### Which of the crystals that contain lanthanum has the density of states near the Fermi level we want

Among 10 crystals that contain lanthanum, I searched for one with a density of states near the Fermi level of 0.245 states/eV per atom, within 0.010 states/eV per atom. The calculations used LDA in the unnamed code, one candidate per run. Below is the mean atomic mass of each candidate, known before the search.

<table>
<tr><th>candidate</th><th>structure</th><th>mean atomic mass (u)</th></tr>
<tr><td>La2CoRuO6</td><td>Fm-3m</td><td>53.38</td></tr>
<tr><td>La2MnRuO6</td><td>Fm-3m</td><td>52.98</td></tr>
<tr><td>La2MnFeO6</td><td>Fm-3m</td><td>48.46</td></tr>
<tr><td>BaLaTi2O6</td><td>Fm-3m</td><td>46.80</td></tr>
<tr><td>LaFeAsO</td><td>P4/nmm</td><td>71.42</td></tr>
<tr><td>La2AlRuO6</td><td>Fm-3m</td><td>50.19</td></tr>
<tr><td>LaZn2</td><td>P6/mmm</td><td>89.89</td></tr>
<tr><td>LaFeAsS</td><td>P4/nmm</td><td>75.43</td></tr>
<tr><td>LaNbAlPbO6</td><td>F-43m</td><td>56.20</td></tr>
<tr><td>La2TiVO6</td><td>Fm-3m</td><td>47.26</td></tr>
</table>

Earlier results for crystals that contain lanthanum show that those with a higher mean atomic mass mostly have a higher density of states near the Fermi level. I used that to choose among the candidates. The first candidate is La2AlRuO6. Its density of states near the Fermi level comes out as 0.416 states/eV per atom. The value is too high. Next came BaLaTi2O6, with a lower mean atomic mass of 46.80 u. That gives 0.244 states/eV per atom. So this is the crystal that meets 0.245 states/eV per atom.